Setting the lattice parameter c of LiNbO3 (R3c) by share of Li replaced by Na

Task: find the share of Li replaced by Na at which the lattice parameter c of LiNbO3 (R3c) reaches 13.755 Å, within 0.006 Å. Calculations use PBEsol in VASP. We can run at 0, 25, 50, 75 and 100 % and at no other setting.

The first run is at 25 %. It gives 13.810 Å.

That is too high. One run does not show which way to go, so a second run is made at 50 %. It gives 13.799 Å.

Right direction, too small a step. We go on to 100 %. Result: 13.703 Å.

A linear estimate puts the target near 73 %. The run at 75 %, the nearest available, gives 13.754 Å.

This falls within the tolerance, and the search is done.